## Shear strain between [001] and [110] and the minimum direct gap of YN (rock salt)

For YN (rock salt), the question is which shear strain between [001] and [110] gives a minimum direct gap of 1.499 eV within 0.004 eV. Each run is an HSE06 calculation in VASP. The entries for this crystal cover 0, +1.12, +2.25 and +3.38 % and no other settings.

The search begins at +3.38 % with a result of 1.469 eV.

A value below the target at the end of the range leaves only one direction open. The run with +2.25 % comes next and gives 1.498 eV.

With this run the target of 1.499 eV is reached within the tolerance, after two runs in all.